This search finds the pressure for which HfSi2GeO8 (Imm2) reaches a band gap of 3.746 eV, with a tolerance of 0.030 eV. Runs use r2SCAN in VASP. Structural relaxation was done separately, with PBEsol, before these runs. Calculations can be set up at 0, 5, 10 and 20 GPa and at no other settings.

At 5 GPa, the result is 3.593 eV. Below target, direction unknown. Next run at 10 GPa: 3.746 eV. That meets the target within the tolerance. The search stops here after two runs.